## Finding the pressure for a target lattice parameter a in Li2ZrMoO6 (R3)

This run series determines the pressure at which the lattice parameter a of Li2ZrMoO6 (R3) reaches 5.1768 Å, within 0.0060 Å. Each run is a PBE calculation in VASP 6.6.1. Runs are possible only at the following settings: 0, 2.5, 5 and 7.5 GPa.

The search starts at 0 GPa. The result is 5.2222 Å.

The current value is too high. It is known that pressure usually shortens the lattice parameters. The search therefore moves to 2.5 GPa, which gives 5.1771 Å. This meets the tolerance. The workflow ends the search.